Aim: to find the biaxial strain in the (001) plane at which the mean nearest-neighbour distance of ZrHfGe2O8 (P422) reaches 1.864 Å, within 0.001 Å. Method: PBEsol calculations in VASP. Calculations can be carried out at the following settings only: -2.4, -1.2, 0, +1.2 and +2.4 %.

Starting at 0 %, the calculation yields 1.859 Å.

The current result is too low. It is known that stretching a crystal usually moves its atoms apart, so the search moves to +1.2 %, where the value is 1.864 Å.

The value is within the tolerance, which ends the search after two runs.